We want to find the pressure at which ZrH2 (I4/mmm) has a Fermi velocity of 5.337 ×10⁵ m/s, give or take 0.040 ×10⁵ m/s. To get there we run r2SCAN calculations in the unnamed code. The list of possible settings is short: 0, 4, 8 and 16 GPa. Nothing outside that list can be run.

We begin at 0 GPa, which gives 4.567 ×10⁵ m/s.

Starting at the edge of the available settings gave a value below what we want. Nothing lies past that edge, so the search can only continue inward, with 4 GPa. That run gives 4.783 ×10⁵ m/s.

A straight line through the last two runs reaches the target at about 14.3 GPa. The nearest setting we can use is 16 GPa, and it gives 5.333 ×10⁵ m/s.

That is within the tolerance, and the search stops after three runs.